## CeAg2As2 (P-3m1): choosing the biaxial strain in the (10-10) plane to reach a given density

The question here is at which biaxial strain in the (10-10) plane the density of CeAg2As2 (P-3m1) reaches 7.638 g/cm³, within 0.007 g/cm³. I answered it with PBE calculations in VASP 6.6.1. Only a fixed set of settings could be run, namely -1.5, -1, -0.5 and 0 %.

My first calculation was made at -1 % and gave 7.593 g/cm³. The last result was too low, and because stretching a crystal usually lowers its density, the following run used -1.5 %. It returned 7.638 g/cm³. The result meets the target of 7.638 g/cm³ within the tolerance, which ended the search after two runs.